## Crystals that contain gallium: selection of a candidate by maximum zone-centre phonon frequency without LO shift

The task is to identify which of 14 crystals that contain gallium has a maximum zone-centre phonon frequency without LO shift of 359.3 cm⁻¹, within 20.0 cm⁻¹. The maximum zone-centre phonon frequency without LO shift is calculated with PET-OMAD-S in UPET 0.3.1, one candidate at a time. The table below lists the mean nearest-neighbour distance of the candidates, taken from earlier calculations.

| candidate | structure | mean nearest-neighbour distance (Å) |
|---|---|---|
| AlGa2AsN4 | P-4m2 | 1.9588 |
| Ga3In5N8 | P-4 | 2.0215 |
| Ga3In2N5 | R3m | 1.9937 |
| AlGa4In3N8 | Pm | 1.9665 |
| Ga2InSbAs2 | P3m1 | 2.5317 |
| LiGaInPt | F-43m | 2.7358 |
| Ga5AsP4 | Cm | 2.3613 |
| CaZn2Ga2 | P4/nmm | 2.6229 |
| Ga2InAs3 | I-4m2 | 2.4922 |
| GaIn2As2N | Imm2 | 2.2523 |
| Ga2In5SbAs6 | R3m | 2.5797 |
| AlGa2BN4 | P3m1 | 1.7837 |
| Ga4SbAs3 | I-42m | 2.4778 |
| Ga2InSbAs2 | I-4m2 | 2.5396 |

For crystals that contain gallium, earlier results indicate that the maximum zone-centre phonon frequency without LO shift is mostly lower where the mean nearest-neighbour distance is larger. This trend is used to choose the next candidate.

The search begins with LiGaInPt, which gives 318.2 cm⁻¹. This is too low, so a crystal with a smaller mean nearest-neighbour distance is taken next. The choice is CaZn2Ga2, with a mean nearest-neighbour distance of 2.6229 Å, and it gives 232.6 cm⁻¹. Against the expected tendency, CaZn2Ga2 gives a value further from the target. This shows that the mean nearest-neighbour distance alone does not determine the outcome, and the search proceeds. Since the result is too low, the search moves to a smaller mean nearest-neighbour distance. The candidate Ga2InAs3, whose mean nearest-neighbour distance is 2.4922 Å, gives 246.1 cm⁻¹. The value is below the target. A smaller mean nearest-neighbour distance is therefore sought, and GaIn2As2N (2.2523 Å) is calculated next, giving 490.3 cm⁻¹. According to a linear estimate based on the last two results, the target corresponds to a mean nearest-neighbour distance of about 2.3810 Å. Ga5AsP4, at 2.3613 Å, is the closest candidate remaining and gives 369.7 cm⁻¹. The search among the crystals is therefore complete, with this crystal meeting the target of 359.3 cm⁻¹.